We want the share of As replaced by P at which InAs (zinc blende) has a density of 4.79 g/cm³. A deviation of up to 0.04 g/cm³ is acceptable. The calculations use PBEsol in the unnamed plane-wave code. Only the settings 0, 25, 50, 75 and 100 % are open to us.

The first run, at 25 %, gives 5.40 g/cm³. This value is too high. One run does not show which way to go. So a second run is made at 75 %, and it gives 5.00 g/cm³. The last step helped but fell short. Going on to 100 % gives 4.77 g/cm³. The target was 4.79 g/cm³. This result lies within the tolerance, so we stop after three runs.